### Screening crystals of space group Imm2 for a target maximum zone-centre phonon frequency without LO shift

The search is for a crystal among 8 crystals of space group Imm2 whose maximum zone-centre phonon frequency without LO shift is 287 cm⁻¹ within 10 cm⁻¹. Calculations with PBEsol in VASP 6.6.1 are done for one candidate at a time. For each candidate, bulk modulus is already known from earlier calculations and is listed here:

| candidate | bulk modulus (GPa) |
|---|---|
| Al2InP2N | 99.93 |
| Ga2InN3 | 167.20 |
| Ga2InP3 | 77.99 |
| Zn2HgSe2S | 63.46 |
| TaNbAsP | 196.41 |
| CuSi2P3 | 104.77 |
| Ga2InAs3 | 63.48 |
| AlGa2As2N | 92.82 |

Earlier results for crystals of space group Imm2 indicate that those with a higher bulk modulus mostly have a higher maximum zone-centre phonon frequency without LO shift, and the choice was guided by this.

1. A first calculation for AlGa2As2N yields 485 cm⁻¹.
2. As the result is above the target, Ga2InAs3 was chosen next for its lower bulk modulus (63.48 GPa). This gives 258 cm⁻¹.
3. As the result is below the target, Ga2InP3 was chosen next for its higher bulk modulus (77.99 GPa). This gives 374 cm⁻¹.

The search is concluded without a match. Based on the results so far and the selection rule used, the sought crystal should have a bulk modulus between 63.48 GPa and 77.99 GPa, but none of the untried candidates falls in that range. The closest result, 258 cm⁻¹, was obtained for Ga2InAs3.